Using LDA in GPAW 26.7.0, we calculate the effective electron mass of 14 crystals that contain cadmium one at a time until one reaches 0.192 mₑ, within 0.010 mₑ. The following table gives the band gap of every candidate, as found in earlier calculations.

```
candidate	structure	band gap (eV)
MgCdHgS3	P3m1	0.69
SrCdO2	R-3m	1.79
CdPbSeS	R3m	0.33
Cs2Cd2Sb2SeS5	Cm	1.09
CdCO3	R-3c	2.99
ZnCdHgS3	Imm2	0.57
MgZn2CdO4	Pmm2	0.77
Zn3CdSeS3	P3m1	0.72
BeCd2Te2S	I-4m2	0.94
Zn8Cd2Te3Se4S3	Pm	0.58
ZnCdSi2As4	I-4	0.89
CdS	wurtzite	1.02
ZnCdSn2O6	R3	1.33
Mg4CdO5	Immm	2.41
```

Since earlier results for crystals that contain cadmium show that a larger band gap mostly comes with a larger effective electron mass, we choose the next candidate with this in mind. For the first candidate, ZnCdSi2As4, the calculation gives 0.071 mₑ. Since the result is below the target, we turn to a crystal with a larger band gap, namely ZnCdSn2O6 (1.33 eV). It gives 0.188 mₑ. We have therefore found the crystal in question and can stop here.